For TiAl (P4/mmm), the biaxial strain in the (001) plane is sought at which the c-axis product of resistivity and mean free path comes to 9.59 ×10⁻¹⁶ Ω m², with a tolerance of 0.06 ×10⁻¹⁶ Ω m². Each run uses PBEsol as implemented in the unnamed plane-wave code. The available runs are restricted to the settings -1.5, 0, +1.5 and +3 %.

The search starts at 0 %, where the result is 10.27 ×10⁻¹⁶ Ω m². As the value is too high and its dependence on the setting is not yet known, the next run is placed at +1.5 %. It gives 10.47 ×10⁻¹⁶ Ω m². Since the last step increased the distance to the target, the setting is changed to −1.5 %, on the opposite side. The result is 9.61 ×10⁻¹⁶ Ω m². This meets the target within the tolerance, and the search is concluded.